The goal is to find, among 14 crystals that contain oxygen, one with a volume per atom of 20.8 Å³ to within 0.4 Å³. We compute the volume per atom candidate by candidate, using PBE in VASP. Already known for each candidate is its mean atomic mass, shown below.

```
candidate  structure  mean atomic mass (u)
BaCoO2        P6/mmm                    57
Sn2PbO2         P3m1                    95
Sn3O2           R-3m                    78
Cu2O           Pn-3m                    48
Mg7O          P6/mmm                    23
In3BiO3          R3m                    86
Bi2O       CdI2 type                   145
Cu3O2          Pm-3m                    45
BaZrO3            P1                    55
Cd2BiO2       P4/mmm                    93
MgNb2O4        P-6m2                    39
Mg2Zn3O         R-3m                    43
Ti6O           P-31m                    43
ZrSi3O8           C2                    25
```

Because earlier results for crystals that contain oxygen show a higher mean atomic mass mostly paired with a larger volume per atom, the mean atomic mass guides which candidate to try.

First up is Bi2O, at 22.3 Å³. The value is too high. A crystal with a lower mean atomic mass is taken next, Sn2PbO2 (95 u), and gives 22.9 Å³. That didn't go as expected. With Sn2PbO2 we landed further from the target, so clearly the mean atomic mass isn't all that matters. Since the value is too high, the search moves to a lower mean atomic mass. Sn3O2, with 78 u, gives 18.7 Å³. A linear estimate from the last two results suggests a mean atomic mass of roughly 86 u. The nearest remaining candidate is In3BiO3, with 86 u, and it gives 20.7 Å³. So this is the crystal we were looking for.